Identification of a crystal with a given minimum direct gap from among crystals of space group R3m

Using PBE0@PBE in GPAW, the minimum direct gap is calculated for one candidate after another, in order to find which of 9 crystals of space group R3m reaches 2.71 eV within 0.07 eV. Before these calculations, the structures were relaxed with PBE+D3(BJ).

The mean atomic mass is known for every candidate and is given in the following table.

| candidate | mean atomic mass (u) |
|---|---|
| MoSe2 | 84.63 |
| AlBPN | 20.69 |
| Bi2TeSeS | 131.32 |
| Mg2PI | 51.62 |
| AlGaO3 | 28.94 |
| CaMgPCl | 32.70 |
| GaBP2 | 35.62 |
| RbNaCl2O8 | 25.61 |
| LiAsO3 | 25.97 |

Among crystals of space group R3m, the minimum direct gap has in earlier results mostly fallen as the mean atomic mass rises, and the search is guided accordingly.

1. The search begins with CaMgPCl. Its minimum direct gap is calculated to be 3.35 eV.
2. As the value exceeds the target, the next candidate should have a higher mean atomic mass. This is Mg2PI, at 51.62 u, which gives 2.58 eV.
3. The last two results, joined by a straight line, point to a mean atomic mass of about 48.43 u. The nearest candidate left is GaBP2 (35.62 u), which gives 2.75 eV.

This crystal therefore satisfies the condition, and the search ends after three runs.